## Screening of crystals of space group P3m1 for a set volume per atom

Here, 14 crystals of space group P3m1 are candidates, and the task is to find one whose volume per atom is 32.20 Å³, within 0.80 Å³. Volume per atom is calculated for each in turn with PBE in VASP. The mean atomic mass of each candidate is already known and is listed below.

| candidate | mean atomic mass (u) |
|---|---|
| Mg2SO | 24.2 |
| MgZn2Te3 | 89.6 |
| Cd4S3 | 78.0 |
| Ga4SeS3 | 56.8 |
| Be2S5 | 25.5 |
| GaIn5As6 | 91.1 |
| BiAs | 142.0 |
| MgZn5S6 | 45.3 |
| HfAl2N3 | 45.7 |
| MgO | 20.2 |
| Al3InN4 | 31.5 |
| Al2BP3 | 26.3 |
| AlB2P3 | 23.6 |
| Ga2SnO2 | 58.0 |

For crystals of space group P3m1, earlier results indicate that the volume per atom is mostly larger where the mean atomic mass is higher, which informs the choice of candidate.

The first candidate is Ga2SnO2, with a volume per atom of 15.52 Å³.

BiAs follows, as its mean atomic mass of 142.0 u is higher and the last result was too low. The result is 31.96 Å³.

This matches the target of 32.20 Å³ within the tolerance, and after two runs the crystal sought has been found.